For HfSiO4 (I4_1/amd), the question was at which biaxial strain in the (001) plane its birefringence would equal 0.0730, to within 0.0010. Runs with r2SCAN in the unnamed plane-wave code were made to answer it. Runs were possible at 0, +1, +2 and +3 % and at no intermediate or further settings.

A first run was made at 0 % and gave 0.0530. At the outermost setting the value was too low. This left the settings on one side only, and of these +1 % was taken next. It gave 0.0592. Drawing a straight line through the last two results placed the target near +3.2 %. The closest setting available was +3 %, and it gave 0.0728. The search was therefore finished, having reached 0.0730 within the tolerance.